The aim is to find the biaxial strain in the (001) plane at which the mean nearest-neighbour distance of Ca3SnO (Pm-3m) reaches 2.597 Å, within 0.002 Å. This is determined by calculations with PBEsol in SIESTA 5.4.2. Results may be obtained at -1.5, -0.75, 0, +0.75 and +1.5 %, but not at intermediate or other settings.

The first run, at 0 %, gives 2.588 Å. At this stage the result was too low. It is known that stretching a crystal usually moves its atoms apart. Accordingly, the search moved to +1.5 %, where the calculated value was 2.598 Å. The result 2.598 Å at +1.5 % meets the target, and the search ends after two runs.